## Selecting a crystal from the crystals that contain boron by its minimum direct gap

Calculations with VASP at the r2SCAN+rVV10 level were carried out candidate by candidate to find which of 13 crystals that contain boron has a minimum direct gap of 3.88 eV within 0.20 eV. The crystal structures used in these calculations had previously been relaxed at the PBEsol level. The following table lists the mean atomic mass, already known, for each of the candidates.

| candidate | structure | mean atomic mass (u) |
|---|---|---|
| GaB2PN2 | P3m1 | 25.06 |
| AlBP2 | P-4m2 | 24.93 |
| LaSc3B4O12 | R32 | 25.45 |
| ScAlB2N4 | P3m1 | 18.70 |
| Al3B2N5 | R3m | 17.26 |
| YSc3B2N6 | Cm | 27.45 |
| InBO3 | R-3c | 34.73 |
| Ga3BAs4 | R3m | 64.96 |
| InBN2 | Pmn2_1 | 38.41 |
| B3AsN2 | I-4m2 | 22.56 |
| AlBN2 | R3m | 16.45 |
| LiGeBO4 | I-4 | 22.05 |
| InBN2 | R3m | 38.41 |

Among crystals that contain boron, a higher mean atomic mass has mostly gone with a smaller minimum direct gap in earlier results, and the choice of candidates is guided by this. A first calculation for LaSc3B4O12 gives 5.06 eV. With the result above the target, we turned to InBO3, whose mean atomic mass of 34.73 u is higher, and found 4.00 eV. This crystal is therefore the one that was looked for, and the search ends after two runs.